**Search among crystals of space group P2_1/m for a target longitudinal speed of sound**

Which of 10 crystals of space group P2_1/m has a longitudinal speed of sound of 4.13 km/s, within 0.05 km/s? Candidates are calculated one by one, using SevenNet-0 in SevenNet.

For guidance, the mean atomic mass of each candidate, already known, is tabulated below.

| candidate | mean atomic mass (u) |
|---|---|
| Ni2SiGe | 54.53 |
| NiPd2IrGe2 | 101.50 |
| CoPt3Si4 | 94.56 |
| Pd4Si3Ge | 72.82 |
| HfTiCu3 | 83.40 |
| K2SiSnCO7 | 29.08 |
| PdPt3Si4 | 100.50 |
| CoNi2PtSi4 | 60.47 |
| NiPt3Si4 | 94.53 |
| Pt2SiGe | 122.72 |

The selection draws on earlier results for crystals of space group P2_1/m, in which a higher mean atomic mass has mostly been accompanied by a lower longitudinal speed of sound.

1. The first calculation, for Pd4Si3Ge, yields 4.56 km/s.
2. Being too high, this points towards a higher mean atomic mass. The candidate NiPt3Si4, with a mean atomic mass of 94.53 u, gives 4.36 km/s.
3. The last two results, joined by a straight line, point to a mean atomic mass of about 119.50 u. Pt2SiGe, with 122.72 u, is the closest remaining candidate and gives 3.30 km/s.
4. The straight line through the two latest results meets the target at a mean atomic mass of about 100.65 u. Among the remaining crystals PdPt3Si4, with 100.50 u, is closest, and its result is 4.21 km/s.
5. From the last two results, a linear estimate puts the target at a mean atomic mass of roughly 102.45 u. Among those left, NiPd2IrGe2 is nearest with 101.50 u. It yielded 3.89 km/s.

Search closed after five runs. On the results to date and the rule used to guide the search, the required crystal should have a mean atomic mass between 100.50 u and 101.50 u. None of the candidates not yet tried falls within that range. The nearest result was that of PdPt3Si4, at 4.21 km/s.